This search asks which biaxial strain in the (100) plane gives HfTa2NbO8 (Imm2) a mean nearest-neighbour distance of 2.028 Å, within 0.001 Å. The calculations are done with r2SCAN in VASP. Runs can be done at -0.8, 0, +0.8 and +1.6 %, but not at any setting in between or beyond.

A first calculation at +0.8 % yields 2.021 Å.

Physics helps here: stretching a crystal usually moves its atoms apart. As the current value is too low, we move to +1.6 %. The result is 2.028 Å. That falls close enough to 2.028 Å, and the search is done.